**Share of Se replaced by Te needed for a given density in Zn5Se2S3 (C2)**

Calculations with PBEsol, run in the unnamed code, were used to find the share of Se replaced by Te that brings the density of Zn5Se2S3 (C2) to 4.800 g/cm³, allowing a deviation of 0.020 g/cm³. Calculations for this entry are available only at 0, 25, 50, 75 and 100 %.

The opening run is made at 0 % and comes out at 4.729 g/cm³. The opening run sat at the end of the available range and fell short of the target. Only one direction is left to try, so 25 % follows, with a result of 4.813 g/cm³. This meets the target of 4.800 g/cm³ within the tolerance, and the search is complete. By interpolation, a setting of about 21.1 % would give exactly 4.800 g/cm³.